We want the minimum direct gap of C (diamond) to be 8.98 eV, within 0.06 eV, and vary the thickness of a hydrogen-capped film with (110) faces to get there. The calculations use non-SCC DFTB+LJ in DFTB+. Possible runs are restricted to the settings 5, 10.1, 15.1 and 20.1 Å.

A first calculation at 15.1 Å gives 7.80 eV. The value is below the target. With a single point the direction is not yet known, so we try 5 Å next and get 8.95 eV. The result falls within the tolerance. No further runs are needed.